We searched 15 crystals that contain manganese for a crystal whose Fermi velocity equals 4.355 ×10⁵ m/s to within 0.200 ×10⁵ m/s, calculating one candidate at a time with PBEsol in SIESTA. For each candidate, the volume per atom was already available from earlier calculations and is listed here.

```
candidate	structure	volume per atom (Å³)
MnFeNiPt	P4mm	12.587
MnCoNi2	P3m1	10.306
MnAlAu2	Heusler	15.779
MnCoNiPt	Pmmm	11.907
VMn	CsCl type	11.467
MnFe	CsCl type	10.707
MnGaPt2	Heusler	14.497
MnAu	CsCl type	15.825
MnNiPdPt	Pmmm	13.243
MnO2	fluorite	8.769
MnNi2Sn	Heusler	13.435
MnWAsP	P3m1	14.300
MnNiAsBr	P3m1	16.787
MnSb	NiAs type	19.561
LaMnAu2	P4/mmm	20.107
```

Candidates were selected using the trend found earlier for crystals that contain manganese: a larger volume per atom mostly came with a higher Fermi velocity.

For MnCoNi2, the first crystal calculated, the result was 2.436 ×10⁵ m/s. The value was below the target. A crystal with a larger volume per atom, MnWAsP at 14.300 Å³, was calculated next and yielded 3.325 ×10⁵ m/s. A straight line through the last two results placed the target at a volume per atom of about 18.927 Å³. Of the remaining candidates, MnSb came closest (19.561 Å³) and gave 4.388 ×10⁵ m/s. This matched the target of 4.355 ×10⁵ m/s within the tolerance, so this crystal was the one being looked for.